We look for the biaxial strain in the (001) plane at which the c-axis phonon-limited resistivity at 300 K of Hf2Pd (I4/mmm) reaches 16.59 μΩ cm, within 0.05 μΩ cm, using PBEsol in the unnamed plane-wave code. Any run has to use one of -1, -0.5, 0, +0.5 and +1 %.

At +0.5 %, the first result is 16.69 μΩ cm.

This lies above the target. A second run at -0.5 % sets the direction and gives 17.29 μΩ cm.

That step went the wrong way, so the next run is at +1 %, on the other side. It gives 16.56 μΩ cm.

That is close enough to the target of 16.59 μΩ cm, and the search stops here.